## Which of the crystals that contain zinc has the wanted elastic constant C44

Find which of 9 crystals that contain zinc has an elastic constant C44 within 2.00 GPa of 18.74 GPa. Each candidate is calculated in turn, using MACE-MPA-0+D3(BJ) in MACE 0.3.16.

For reference, earlier calculations provide the volume per atom of every candidate:

| candidate | structure | volume per atom (Å³) |
|---|---|---|
| Mg5Zn3Se8 | R3m | 19.4 |
| Zn2Cd4SeS5 | P3m1 | 23.8 |
| Zn3Cd2HgTe6 | P3m1 | 31.8 |
| Zn3Hg3SeS5 | P3m1 | 23.1 |
| ZnAl4CdO8 | F-43m | 10.1 |
| Sc2ZnSnO6 | P-6m2 | 12.3 |
| ZnS | wurtzite | 19.5 |
| Zn3Be2HgS6 | P3m1 | 18.6 |
| ZnHgS2 | R3m | 22.6 |

For crystals that contain zinc, earlier results show the elastic constant C44 is mostly lower where the volume per atom is larger. That points the way.

The calculation for Zn2Cd4SeS5, taken first, gives 9.90 GPa. Since the value falls short of the target, we choose a smaller volume per atom: Zn3Hg3SeS5 (23.1 Å³), which gives 14.39 GPa. Too low. We therefore take ZnHgS2, whose volume per atom is smaller (22.6 Å³), and obtain 17.44 GPa. The result agrees with the target of 18.74 GPa within the tolerance, so this is the crystal sought.